We look for the share of Si replaced by Ga at which SiC (R-3m) has a lattice parameter c of 16.1323 Å. A result within 0.0100 Å of this counts as a match. All runs use PBE in the unnamed plane-wave code. To answer this, we work with a short list of settings: 0, 3.85, 7.14 and 12.5 %. No other settings can be used for the runs.

The first run, at 3.85 %, gives 16.0862 Å. We are too low so far. A single run does not show which way to go, so a second run at 0 % is needed. It gives 16.0262 Å. The last two runs define a straight line, and that line reaches the target near 6.8 %. The closest setting on offer is 7.14 %. It gives 16.1323 Å. That result lies within the tolerance, and we can stop here. The search took three runs.